I searched for the pressure that gave SrIrPb2O6 (Fm-3m) a lattice parameter a of 8.29 Å within 0.01 Å, calculating each setting with LDA in SIESTA. The calculations could only be run at 0, 3, 6, 9 and 12 GPa.

The starting point was 0 GPa, and the run there gave 8.35 Å.
With the result too high, I used the fact that pressure usually shortens the lattice parameters to pick the side of the next step. 6 GPa gave 8.23 Å.
The last two runs, joined by a straight line, pointed to about 3.0 GPa. The closest setting I could use was 3 GPa, and it gave 8.29 Å.
That was within the tolerance of the target, so the search stopped there.